Matching a wanted density among crystals of two elements

Candidate by candidate, RPBE+D3 calculations in VASP test 9 crystals of two elements for a density within 0.40 g/cm³ of 15.68 g/cm³. For each candidate, the table lists the mean atomic mass, which is known beforehand.

| candidate | mean atomic mass (u) |
|---|---|
| Au2Pb (cubic Laves) | 200.4 |
| InTe (rock salt) | 121.2 |
| Al2O3 (R-3) | 20.4 |
| MgO2 (Pa-3) | 18.8 |
| InPd (CsCl type) | 110.6 |
| MoSe2 (P6_3/mmc) | 84.6 |
| Cu2O (Pn-3m) | 47.7 |
| Ta2N (CdI2 type) | 125.3 |
| MnSn2 (I4/mcm) | 97.5 |

For crystals of two elements, earlier results link the two properties: where the mean atomic mass is higher, the density is mostly higher too. That pattern steers the search.

The first candidate is MoSe2, and its density comes out at 6.74 g/cm³. That is too low, so we pick a crystal with a higher mean atomic mass: Ta2N, with 125.3 u. It gives 15.67 g/cm³. With that, the search finds its crystal and ends.